Target: a mean nearest-neighbour distance of 2.5257 Å (tolerance 0.0020 Å) for SrF2 (fluorite), to be reached by adjusting the biaxial strain in the (001) plane. Method PET-OMat-S, code UPET 0.3.1. Calculations are limited to -3.6, -2.4, -1.2 and 0 %.

A first calculation at 0 % yields 2.5399 Å.

The search moves to -2.4 %, because the value is too high and stretching a crystal usually moves its atoms apart. At -2.4 % the result is 2.5139 Å.

From the last two runs, a linear estimate gives roughly -1.3 %. The closest setting that can be used is -1.2 %. It yields 2.5266 Å.

This matches the target within tolerance. Three runs in total.